Which of 14 crystals of space group P3m1 has an effective electron mass of 0.73 mₑ, within 0.02 mₑ? Candidates are calculated one at a time with AM05 in SIESTA 5.4.2. All crystal structures had previously been relaxed using PBE.

The table below gives the band gap of each candidate. All values come from earlier calculations.

```
candidate,band gap (eV)
AlGaInN3,0.9
Y3Al2BN6,1.7
MgZnCd2O4,0.4
K2NaNb3O9,2.3
Sc3AlIn2N6,1.6
MgZn5O6,1.2
Sc3Al2BN6,2.7
B3SbAsP,0.5
MgZn4CdO6,0.5
Li3LaSeC,1.6
Zn3GeO4,0.6
ScAlInN3,0.9
GaAlN2,2.7
Sc3AlGa2N6,2.6
```

Earlier results are available for crystals of space group P3m1. They show that the effective electron mass mostly rises with the band gap, so a larger band gap points to a larger effective electron mass. This guides the selection.

The first candidate is B3SbAsP, with an effective electron mass of 0.33 mₑ. Too low a result calls for a larger band gap. The candidate Y3Al2BN6, at 1.7 eV, gives 0.26 mₑ. The rule of thumb fails for Y3Al2BN6, whose result moved away from the target. The band gap does not account for everything. Since the value is too low, Sc3Al2BN6 is taken next for its larger band gap of 2.7 eV. The result is 0.73 mₑ. The crystal therefore meets the target. No further candidates were examined.